The aim is to find which of 11 crystals that contain calcium has an effective hole mass of 0.94 mₑ, to within 0.03 mₑ. The effective hole mass is calculated for one candidate at a time with SCAN in VASP. Before these calculations, the structures had been relaxed using PBE. Each candidate's band gap is already known from earlier work and is given in the table below.

```
candidate    structure  band gap (eV)
Cs5SrCaP3        I-4m2           0.45
CaHfTiPbO6     P-42_1m           2.27
CaMgH4          P2_1/m           2.80
Ca2ZrHfO6          R3m           4.21
CaV2O6            C2/m           2.97
Ca2Bi2O5        P2_1/c           2.22
Ca2Mg4Bi3As         Cm           0.67
Ca2TiSnO6       P4/mmm           2.23
Ca3Zr2O7        I4/mmm           3.60
SrCaZr2O6         Cmmm           3.78
CaMgSO            Pmmm           0.90
```

Candidates are picked using a trend seen in earlier results for crystals that contain calcium, where a larger band gap mostly goes with a larger effective hole mass.

1. Starting with Ca2TiSnO6, the result is 1.19 mₑ.
2. As the result is too high, the search moves to a smaller band gap, choosing Ca2Bi2O5 (2.22 eV). This gives 0.92 mₑ.

That matches the target of 0.94 mₑ, and the search stops after two runs.